## Tuning the surface energy of Ni5Pd (C2/m) by thickness of a film with (100) faces

Aim: to find the thickness of a film with (100) faces at which the surface energy of Ni5Pd (C2/m) reaches 2.185 J/m², within 0.020 J/m². Method: MACE-MPA-0 calculations in MACE. The protocol allows calculations at 3.8, 7.5, 11.3 and 15.1 Å and at no intermediate or further settings.

Starting at 11.3 Å, the calculation yields 2.496 J/m². Too high. To learn which direction lowers it, the next run is at 15.1 Å, which gives 2.497 J/m².

The step went the wrong way, so the next run is at 7.5 Å, on the other side. It gives 2.468 J/m². The step went in the right direction but not far enough, so the next run is at 3.8 Å, further on. It gives 2.195 J/m². With this result inside the tolerance, the search is concluded.